Out of 9 crystals that contain lithium, I want one whose minimum direct gap comes to 1.16 eV within 0.10 eV. The calculations use EV93 in VASP, and I do them for one candidate at a time. I did not relax the structures in this step. They had been relaxed with r2SCAN beforehand. The mean atomic mass is already known for every candidate and is listed below.

| candidate | mean atomic mass (u) |
|---|---|
| LiAlS2 (I-42d) | 24.5 |
| Li2GeSe3 (Imm2) | 53.9 |
| LiYS2 (I-42d) | 40.0 |
| LiTaS3 (R3c) | 56.8 |
| LiInS2 (I-42d) | 46.5 |
| LiTaO3 (R3c) | 47.2 |
| Sr2Li2SeSF2 (P4mm) | 42.3 |
| LiLaO2 (P6_3/mmc) | 44.5 |
| LiGaS2 (I-42d) | 35.2 |

Earlier results for crystals that contain lithium show that those with a higher mean atomic mass mostly have a smaller minimum direct gap. This relation guides the choice among the candidates.

For LiInS2, the first candidate, I get 2.89 eV.

Above the target, so next comes LiTaS3, whose mean atomic mass is higher at 56.8 u. It gives 1.22 eV.

That matches the target of 1.16 eV, and the search ends after two runs.